We searched 10 crystals of space group P2/m for one with a density of states near the Fermi level of 0.46 states/eV per atom (within 0.03 states/eV per atom). Candidates were calculated one after another with revPBE in SIESTA 5.4.2.

Each candidate's mean atomic mass was available before the search:

```
candidate  mean atomic mass (u)
TiNbMo2                      83
TaNbMo2                     116
HfWMo2N4                     76
Ti4HCl                       38
NbWMo2                      117
TaWMo2                      139
NbVMo2                       84
Ti4Si3Ge                     44
ScVMo2                       72
Ni4HCl                       45
```

We used a trend from earlier results for crystals of space group P2/m: those with a higher mean atomic mass mostly have a lower density of states near the Fermi level.

We started with TiNbMo2, which gave 1.20 states/eV per atom. Too high. The next candidate, NbWMo2, had a higher mean atomic mass of 117 u and came out at 0.46 states/eV per atom. The result was within the tolerance, and the search ended with this crystal.